For CdTiO3 (R-3), we searched for the thickness of a film with (10-11) faces yielding a mean nearest-neighbour distance of 1.9072 Å within 0.0030 Å, with each run calculated at the PBEsol level in Quantum ESPRESSO. Runs can be carried out only at 4.3, 8.7, 13 and 17.4 Å, with no intermediate settings.

Starting at 17.4 Å, we obtain 1.9265 Å. With the first run placed at one end of the range of settings and its result too high, all remaining candidates lie on a single side. Among them, 13 Å comes next, and it gives 1.9197 Å. The value approaches the target but does not yet reach it. Going further, to 8.7 Å, gives 1.9075 Å. The result lies close enough to 1.9072 Å to fall within the tolerance, and no further runs are needed.